## Crystals of two elements: screening for a given volume per atom

Which of these 8 crystals of two elements has a volume per atom of 28.166 Å³, within 0.600 Å³? I calculated the volume per atom with PBE+SOC in the unnamed code, one candidate at a time. For each candidate the mean atomic mass is already known and given here.

| candidate | structure | mean atomic mass (u) |
|---|---|---|
| BiTe3 | R3m | 147.9 |
| HfN | rock salt | 96.2 |
| PbF2 | fluorite | 81.7 |
| CuI | zinc blende | 95.2 |
| CdTe | zinc blende | 120.0 |
| CdSe | zinc blende | 95.7 |
| CdS | zinc blende | 72.2 |
| AgCl | rock salt | 71.7 |

The choice follows a trend seen earlier among crystals of two elements, where a higher mean atomic mass mostly goes with a larger volume per atom. For BiTe3, the first one I calculated, the volume per atom is 33.453 Å³. Too high. I moved to CdTe, whose mean atomic mass is lower at 120.0 u, and got 36.253 Å³. CdTe did not follow the rule of thumb and moved away from the target, so mean atomic mass alone does not decide it. The search goes on. To bring the value down I chose CuI, with a lower mean atomic mass (95.2 u). It gives 28.067 Å³. This crystal is the match, and the search is finished after three runs.